### Identifying a crystal with the required volume per atom from among crystals that contain nickel

We require a crystal, from 13 crystals that contain nickel, whose volume per atom is 10.1 Å³ (tolerance 0.4 Å³). Each candidate is calculated in turn with the unnamed plane-wave code at the r2SCAN level.

Each candidate's mean atomic mass is known in advance, as shown here.

```
candidate       structure  mean atomic mass (u)
AlNi            CsCl type                  42.8
NiPd3Ir4Si5Ge3         Pm                  94.1
NiRuGe2              P2_1                  76.3
Ni3Sn2Sb           P6/mmm                  89.2
Ni3CuBi2            P-6m2                 109.6
Ni3Sn2O2             R-3m                  63.6
NiIrSn4            P4/mmm                 121.0
NiRu               P4/nmm                  79.9
Co2NiO4            spinel                  34.4
Ni5AuSn6              R-3                 100.2
NiCu2O4            I4_1/a                  35.7
Ni3Sn2Te2            R-3m                  95.5
CoNiPd4Sn2           Pmmm                  97.6
```

In crystals that contain nickel, earlier calculations show the volume per atom tending to be larger when the mean atomic mass is higher. Candidates are chosen with this in mind.

Ni3Sn2Sb was calculated first and gives 17.1 Å³. Being too high, this points towards a lower mean atomic mass. The candidate Co2NiO4, with a mean atomic mass of 34.4 u, gives 9.2 Å³. From the last two results, a linear estimate puts the target at a mean atomic mass of roughly 40.6 u. Among those left, AlNi is nearest with 42.8 u. It yielded 11.7 Å³. The straight line through the two latest results meets the target at a mean atomic mass of about 37.4 u. Among the remaining crystals NiCu2O4, with 35.7 u, is closest, and its result is 9.5 Å³. Search closed after four runs. On the results to date and the rule used to guide the search, the required crystal should have a mean atomic mass between 35.7 u and 42.8 u. None of the candidates not yet tried falls within that range. The nearest result was that of NiCu2O4, at 9.5 Å³.